**Searching crystals of space group P3m1 that contain carbon for a given density**

Which of the 10 crystals of space group P3m1 that contain carbon has a density of 7.137 g/cm³, give or take 0.300 g/cm³? I checked one candidate at a time with PW91 calculations in GPAW.

The table gives the mean atomic mass, known beforehand, for each candidate.

| candidate | mean atomic mass (u) |
|---|---|
| NbW2C3 | 82.8 |
| Zr3TaAl2C2 | 66.6 |
| ZrSiC2 | 35.8 |
| HfTaCN | 96.4 |
| HfNbCN | 74.4 |
| TaSiC2 | 58.3 |
| ZrHfCN | 73.9 |
| NbSiC2 | 36.3 |
| Ge3C | 57.5 |
| Si2SnC5 | 29.4 |

To choose, I relied on what earlier results show for crystals of space group P3m1 that contain carbon: where the mean atomic mass is higher, the density is mostly higher too. First up was HfTaCN, with a result of 13.879 g/cm³. To bring the value down, I chose Ge3C, with a lower mean atomic mass of 57.5 u, and it gave 4.929 g/cm³. A straight line through the last two results puts the target at a mean atomic mass of about 67.1 u. Of the candidates left, Zr3TaAl2C2 comes nearest (66.6 u), and it gave 6.692 g/cm³. Drawing a straight line through the last two points suggests a mean atomic mass of roughly 68.9 u. The closest remaining candidate is ZrHfCN, at 73.9 u, which gave 9.907 g/cm³. Unfortunately, the search ended without finding it. What the results and the search rule point to is a mean atomic mass between 66.6 u and 73.9 u, and there is no untested candidate left in that range. The closest value was that of Zr3TaAl2C2, at 6.692 g/cm³.